In this example we want to find the strain along [001] under uniaxial stress at which the transverse strain of FeCoNi2 (Pmm2) comes to 0.298 %, within 0.030 %. We answer this with calculations using MACE-MPA-0 in MACE. Only -1, -0.5, +0.5 and +1 % are available as settings for the runs, and any answer must be chosen from among them.

Our first calculation, at −0.5 %, yields 0.146 %.

Since the result so far is too low and since a crystal that is stretched in one direction usually shrinks across it, the sensible next step is −1 %. Running it gives 0.288 %. This is close enough to 0.298 % to count as a match, so no further runs are needed. In total we made two runs.